**Target electron affinity of GeSe (Pnma): determination of the required number of layers**

For GeSe (Pnma), the number of layers giving an electron affinity of 3.44 eV within 0.01 eV is located with r2SCAN+rVV10 calculations in VASP. Relaxation of the crystal structures had been carried out with rVV10 in advance. Calculations can be carried out only at 1, 2, 3 and 4 layers.

The first run, at 4 layers, gives 3.73 eV. The opening run at the outermost setting gave too high a value. The search was accordingly continued on the only side left, with 2 layers, for which 3.62 eV was obtained. Since the target has not yet been reached in this direction, 1 layer is taken next, with the result 3.44 eV. The target of 3.44 eV is thus met within the tolerance, and the search is concluded after three runs.